## Selecting from crystals of two elements by quasiparticle mass enhancement

This record asks which of 9 crystals of two elements has a quasiparticle mass enhancement of 3.21, to within 0.01. The quasiparticle mass enhancement is calculated for one candidate at a time with PBEsol+DMFT in w2dynamics. The crystal structures had been relaxed beforehand with r2SCAN, not with the method used for these calculations. DMFT describes the paramagnet at 600 K.

The candidates and their maximum lasting d-shell moments, as obtained in earlier calculations, are as follows:

| candidate | max. lasting moment of a d shell (μB) |
|---|---|
| Ti2S (P6_3/mmc) | 0.10 |
| V3W (Fm-3m) | 0.40 |
| TiPt (R-3m) | 0.24 |
| NbB2 (R-3m) | 0.08 |
| AlPd3 (Cu3Au type) | 0.04 |
| AlNi (P2_13) | 0.04 |
| Cr2B (I4/mcm) | 0.21 |
| Ti3Ru (Cmcm) | 0.21 |
| Mn5Si2 (R-3m) | 1.70 |

Among crystals of two elements, a larger maximum lasting d-shell moment has mostly gone with a larger quasiparticle mass enhancement in earlier results. The search used this as a guide.

A first calculation for TiPt returns 1.19.

Too low. Moving to a larger maximum lasting d-shell moment, the search takes Mn5Si2, at 1.70 μB, which returns 3.21.

Mn5Si2 meets the target with 3.21, after two runs.